Adjustment of biaxial strain in the (0001) plane to reach a prescribed volume per atom for B2PN (R3m)

Sought is the biaxial strain in the (0001) plane at which B2PN (R3m) has a volume per atom of 9.387 Å³, within 0.020 Å³. Calculations with PBE in CP2K are used. Runs are restricted to 0, +1, +2 and +3 %, and no other settings can be used.

A first run is made at 0 %, giving 8.894 Å³. It is known that stretching a crystal usually gives it more volume. With the current value too low, +2 % was therefore chosen next, and 9.213 Å³ was obtained. A straight line through the last two runs reaches the target at about +3.1 %. The nearest available setting is +3 %, which gives 9.376 Å³. The result at +3 %, 9.376 Å³, meets the target of 9.387 Å³. Three runs were needed in total.